For SrO (CsCl type) I look for the pressure that brings the density to 6.36 g/cm³ within 0.05 g/cm³. The runs are PBEsol calculations done in VASP. For this question I am restricted to runs at 0, 5, 10, 15 and 20 GPa.

At 0 GPa the result is 5.84 g/cm³. The value so far is too low. Since pressure raises the density, I move to 10 GPa, which gives 6.34 g/cm³. This meets the target of 6.36 g/cm³ within the tolerance, so no further run is needed.